We looked for the share of In replaced by Ga that brings the lattice parameter b of Sc2AlInN4 (P2/m) to 3.16 Å, with a tolerance of 0.01 Å, using PBEsol in VASP 6.6.1. The runs were limited to 0, 33.3, 66.7 and 100 %, so no other settings were available to us.

We started at 100 % and got 3.07 Å. The value from the first run, at the extreme setting, was too low. With only one direction left to go, we moved on to 33.3 %. This run gave 3.13 Å. We moved in the right direction, just not far enough. Going on to 0 % gives 3.16 Å. That is within the tolerance, so the search stops here.